We ask at which share of Al replaced by B the density of AlInSbP (P3m1) reaches 4.308 g/cm³, within 0.040 g/cm³. We answer this with PET-OMat-S calculations in UPET. Calculations are available only at 0, 33.3, 66.7 and 100 %.

Our first run uses 33.3 % and returns 4.607 g/cm³. The first value is too high. To learn which way to move, we run at 66.7 %. This gives 4.892 g/cm³. The last step went the wrong way. We move to the other side, to 0 %. It gives 4.332 g/cm³. It matches 4.308 g/cm³ within the tolerance. The search ends after three runs.